The aim is to set the thickness of a film with (110) faces so that PbTe (rock salt) reaches a band gap of 1.126 eV, to within 0.020 eV. Calculations with r2SCAN+rVV10 in the unnamed plane-wave code are used for this. We can only run the calculations at 4.5, 9, 13.5 and 18.1 Å.

A first calculation at 18.1 Å gives 0.980 eV. The first setting was the outermost one available. Its value was too low. So the remaining choices all lie on one side. We try 9 Å next and obtain 1.134 eV. That lies within the tolerance. The search is complete after two runs.